KSi2BO6 (P2_12_12_1): band gap controlled by pressure

Question: at which pressure does the band gap of KSi2BO6 (P2_12_12_1) reach 7.217 eV, within 0.020 eV? Calculations with HSE03 in VASP answer it. The geometries come from a prior relaxation with r2SCAN. Only the settings 0, 1.5, 3 and 4.5 GPa are available for runs.

At 0 GPa the first run gives 7.078 eV. With the first run at the edge of the range already too low, the remaining candidates all lie on one side. The next is 1.5 GPa, with 7.205 eV. This lies within the tolerance of the target, so no further run is needed. Total: two runs.